Which of 12 crystals of space group P-3m1 has a density of 7.781 g/cm³, within 0.400 g/cm³? Candidates are calculated one at a time with MACE-MPA-0 using MACE. The table below gives the known mean atomic mass of every candidate.

| candidate | mean atomic mass (u) |
|---|---|
| Ca2SiO4 | 25 |
| CrRe2 | 141 |
| Ni3PdSi2 | 56 |
| NiRh2 | 88 |
| Li2GaInO4 | 33 |
| VMnP2 | 42 |
| Zr8Al2C3N3 | 54 |
| ScInN2 | 47 |
| Hf4W2BN | 138 |
| SrSi2Ge2 | 58 |
| YInCu2O4 | 49 |
| GaInBi2O6 | 70 |

The choice of candidate relies on earlier results for crystals of space group P-3m1. In those results, the density is mostly higher where the mean atomic mass is higher.

For Zr8Al2C3N3, the first candidate, the density is 6.054 g/cm³. The value is too low. The next crystal, GaInBi2O6, has a higher mean atomic mass of 70 u. The result is 7.584 g/cm³. This crystal meets the target. No further candidates were checked.